The minimum direct gap of Al2SbAs (P3m1) should come to 0.645 eV (tolerance 0.030 eV). The biaxial strain in the (10-10) plane is varied, and each setting is calculated with HSE06 in PySCF. The crystal structures were relaxed beforehand with PBEsol. Runs can be done only at -3.6, -2.4, -1.2 and 0 %.

First run at −1.2 %: 0.848 eV. The value is above the target. To learn the direction, −3.6 % is tried next and gives 0.578 eV. The runs at −3.6 % and −1.2 % bracket the target. A run at −2.4 % in between gives 0.741 eV. Neighbouring settings −3.6 % and −2.4 % bracket 0.645 eV, and neither result is within the tolerance. So no setting is found. −3.6 % comes closest with 0.578 eV. Interpolating linearly gives about −3.1 % for the target.